To find a crystal with an electron affinity of 3.28 eV, within 0.05 eV, candidates from a set of 12 films that contain germanium are calculated one by one. The calculations use RPBE in VASP 6.6.1. The crystal structures had been relaxed with PBE before these calculations were made. Listed below is the band gap for each candidate, known from calculations carried out earlier.

```
candidate        crystal structure             film  band gap (eV)
SiGe(110)              zinc blende  6.0 Å, H-capped          1.621
Ge2BiSbTe5(010)                 Cm           12.3 Å          0.706
SiGe5(11-20)                  P3m1  6.1 Å, H-capped          1.351
SiGeO4(001)                   P2/c            9.3 Å          3.190
Ge3Sn(11-20)                   R3m  8.5 Å, H-capped          0.732
SiGe2C(11-20)                 P3m1            7.2 Å          0.237
GeSn2C(11-20)                  R3m            4.0 Å          0.531
Si2GeC(100)                 Pmn2_1            8.6 Å          0.404
SiGe2Pb(11-20)                 R3m            4.2 Å          0.429
GeTe(11-20)                    R3m           16.9 Å          0.675
Si5Ge(100)                   I-4m2  7.8 Å, H-capped          1.274
BeGeAs2(11-20)                 R3m            9.7 Å          0.219
```

Within films that contain germanium, previous results show an opposite trend between the two properties: as the band gap increases, the electron affinity mostly decreases. The next candidate is chosen with this in mind. The search begins with SiGe2Pb(11-20), which gives 4.20 eV. To bring the result down, the search picks a crystal with a larger band gap: SiGe(110) (1.621 eV). It gives 3.09 eV. A linear estimate from the last two results places the target near a band gap of 1.417 eV. The closest remaining candidate is SiGe5(11-20), at 1.351 eV. It gives 3.26 eV. The search stops here, since this crystal is the one that was looked for.